Screening crystals of space group Cmc2_1 for a given electronic permittivity

The aim is to find which of 8 crystals of space group Cmc2_1 has an electronic permittivity of 4.087, within 0.100. The electronic permittivity is calculated for one candidate at a time with PBE in VASP. The following table gives the minimum direct gap of every candidate. These values come from earlier calculations.

```
candidate,minimum direct gap (eV)
Si2As2O,1.44
SrMgH4,3.27
Al2BN3,4.88
Si2P2O,1.76
ScAl2N3,2.97
Si2N2O,4.92
Al2GaN3,3.25
Li4GeS3O,2.09
```

Earlier results for crystals of space group Cmc2_1 show that those with a larger minimum direct gap mostly have a lower electronic permittivity. This was used to guide the choice.

For the first candidate, Li4GeS3O, the result is 4.222.

Because the result is too high, ScAl2N3 is calculated next, as its minimum direct gap of 2.97 eV is larger. It gives 5.443.

The value for ScAl2N3 is further from the target than expected from its minimum direct gap, which shows that minimum direct gap is not all that counts. Since the value is too high, the next candidate should have a larger minimum direct gap. SrMgH4 (3.27 eV) is chosen and gives 4.116.

Since the result agrees with 4.087, this crystal is the one that was looked for.